Thickness of a film with (001) faces as a handle on the mean nearest-neighbour distance of NaIO4 (I4_1/a)

We look for the thickness of a film with (001) faces that gives NaIO4 (I4_1/a) a mean nearest-neighbour distance of 1.910 Å, within 0.001 Å, using PBEsol calculations in Quantum ESPRESSO 7.5. Keep in mind that calculations are possible at 5.9, 8.8, 11.7 and 14.7 Å only.

The first run, at 5.9 Å, gives 1.899 Å. Since the starting setting was an extreme one and its result came out too low, the search can only move in one direction. Trying 8.8 Å gives 1.906 Å. That moved in the right direction, though not far enough. Going further, to 14.7 Å, gives 1.910 Å. That is close enough to 1.910 Å to lie within the tolerance, so the search stops after three runs.